## Tuning the effective hole mass of SeO2 (Pmc2_1) through the biaxial strain in the (001) plane

To find the biaxial strain in the (001) plane at which SeO2 (Pmc2_1) attains an effective hole mass of 2.737 mₑ, within 0.030 mₑ, we performed a series of PBE+D3(BJ) calculations with Quantum ESPRESSO. Since runs are possible only at -1, 0, +1 and +2 %, the answer is restricted to these values.

The first calculation, at -1 %, gives 2.181 mₑ. With the first run at the edge of the range giving too low a value, the search could continue in one direction only, and the run at 0 % then gave 2.339 mₑ. Drawing a straight line through the last two points suggests that the target is reached at roughly +2.5 %. At the nearest available setting, +2 %, the calculation yields 2.754 mₑ. This is close enough to the target of 2.737 mₑ to fall within the tolerance, which ended the search.